Calculations with PBEsol in VASP were run to find the pressure that brought the minimum direct gap of Al2O3 (C2/m) to 4.94 eV within 0.02 eV. Only the settings 0, 2.5, 5, 7.5 and 10 GPa were available for runs.

The first run, at 0 GPa, gave 4.83 eV.

The search started from an end setting, where the value was found to be too low. This left settings on one side only. 2.5 GPa followed and yielded 4.95 eV. The tolerance was met, and the search ended here.